This search aims to find the biaxial strain in the (001) plane at which Mg5ZnO6 (C2/m) attains a band gap of 3.76 eV, to within 0.02 eV, using PBE calculations in ABINIT. Because the runs could be performed only at -3, -2, -1 and 0 %, the search for the wanted value is restricted to these settings.

A first calculation at 0 % gives 3.44 eV. With the first run at a limit of the range and its value too low, the search could move in one direction only. It turned next to -1 %, and the result was 3.55 eV.

From the last two runs, a linear estimate puts the target at roughly -2.9 %. At -3 %, the closest setting available, the result is 3.75 eV. The value is therefore acceptable, and the search concludes after three runs in total.